At which biaxial strain in the (010) plane does the mean nearest-neighbour distance of CrNiPdPt (P2/m) reach 2.64 Å, within 0.01 Å? Calculations with SevenNet-l3i5 in SevenNet 0.13.0 answer this. The possible settings are -1.6, -0.8, 0, +0.8 and +1.6 %. Values between them were not calculated.

At +1.6 %, the first result is 2.67 Å. The result so far was too high. Since stretching a crystal usually moves its atoms apart, the next run used +0.8 %. It gave 2.66 Å. By a linear estimate, the target lies at about −0.80 %. The run is made at −0.8 %, the nearest possible setting. It yields 2.62 Å. A linear estimate from the last two runs puts the target near 0.00 %. The closest setting is 0 %, which gives 2.64 Å. This is within the tolerance, and the search ended.